**Selecting among crystals that contain barium by volume per atom**

The search covers 11 crystals that contain barium for a volume per atom of 39.11 Å³ ± 1.00 Å³. Each candidate is calculated separately with PET-MAD-S 1.6 in UPET.

Candidates and their mean atomic mass, known beforehand:

```
candidate,mean atomic mass (u)
Ba3Sc2S6 (I4/mmm),63
BaIBr (half-Heusler),115
BaZrSeO2 (P4/mmm),68
BaSrZrHfO6 (R-3m),59
BaPbO3 (cubic perovskite),79
Ba2AgClO2 (R-3m),75
BaSrZr2O6 (Fm-3m),50
Ba4AlSn3 (Pmm2),117
BaCu (P6_3/mmc),100
Ba2HfTiO6 (Pmm2),60
Ba2AuPtAs2 (P-6m2),136
```

Earlier results for crystals that contain barium mostly pair a higher mean atomic mass with a larger volume per atom. The next candidate is chosen on that basis.

First run: Ba3Sc2S6, giving 27.82 Å³.

The result is below target. Next is BaCu, with a higher mean atomic mass of 100 u, giving 34.81 Å³.

Estimating linearly, the target corresponds to a mean atomic mass of about 123 u. Ba4AlSn3, at 117 u, is run next and gives 39.22 Å³.

That meets the target within the tolerance. This crystal is the one sought, and the search ends here.